At which biaxial strain in the (001) plane does AlP (zinc blende) have a volume per atom of 20.85 Å³, within 0.04 Å³? We answer this question with PBE+D3 calculations in CP2K 2026.2. Only the settings -1.2, 0, +1.2 and +2.4 % are open to us for calculations.

At +2.4 %, our first run yields 21.06 Å³. So far the result is too high. We know that stretching a crystal usually gives it more volume. This points to 0 %, which yields 20.58 Å³. A straight line through the last two runs reaches the target at about +1.4 %. The nearest available setting is +1.2 %, which gives 20.83 Å³. The result falls within the tolerance, so no further run is needed.